**Picking a crystal by its maximum zone-centre phonon frequency without LO shift from crystals of space group I-4**

Which of 14 crystals of space group I-4 has a maximum zone-centre phonon frequency without LO shift of 934 cm⁻¹, within 30 cm⁻¹? The maximum zone-centre phonon frequency without LO shift is calculated with PET-MAD-S 1.6 in UPET, one candidate at a time. For every candidate, the bulk modulus is already available from previous calculations and is listed below.

| candidate | bulk modulus (GPa) |
|---|---|
| Si5CN8 | 279.87 |
| Al4GaAs5 | 67.12 |
| BeAg2GeS4 | 63.96 |
| BaCaW2O8 | 74.44 |
| Tl2CuAgTe4 | 42.87 |
| LiAl2AgTe4 | 36.54 |
| MgCu2PbTe4 | 42.20 |
| MgCu2SnTe4 | 45.40 |
| MgCu2GeTe4 | 48.37 |
| AlGaAg2Se4 | 53.74 |
| Cu2HgSnTe4 | 46.83 |
| CdAg2SiSe4 | 50.72 |
| AlGaCuSe4 | 41.28 |
| ZnBeSn2As4 | 60.59 |

Guide for the choice: in earlier results for crystals of space group I-4, the maximum zone-centre phonon frequency without LO shift was mostly higher where the bulk modulus was higher.

The calculation for Cu2HgSnTe4, the first candidate, yields 174 cm⁻¹.

The value falls short of the target, so the next candidate has a higher bulk modulus. Si5CN8, at 279.87 GPa, gives 1001 cm⁻¹.

The value exceeds the target, so the next candidate has a lower bulk modulus. BaCaW2O8, at 74.44 GPa, gives 938 cm⁻¹.

This crystal matches the target value 934 cm⁻¹, so the search stops after three runs.